Using MACE at the MACE-MPA-0 level, we search for the biaxial strain in the (001) plane that brings the strain normal to the plane of Cu2H2SO (Pm) to -1.65 % within 0.30 %. Runs are available at -1.6, -0.8, +0.8 and +1.6 % and at no intermediate values.

A first calculation at -0.8 % returns 1.73 %. Because a crystal that is stretched in a plane usually gets thinner across it, a result that is too high points to +0.8 % as the next setting. This run gives -1.48 %. With -1.48 % at +0.8 %, the target of -1.65 % is reached in two runs.